I wanted to find the share of N replaced by P at which AlN (rock salt) had a mean nearest-neighbour distance of 2.53 Å, to within 0.03 Å, and ran r2SCAN calculations in VASP 6.6.1 to find it. The calculations could only be run at 0, 25, 50, 75 and 100 %.

The starting point was 50 %, and the run there gave 2.30 Å. Too low, and one point was not enough to know the direction. A second run at 100 % gave 2.52 Å. That was within the tolerance of the target, so the search stopped there.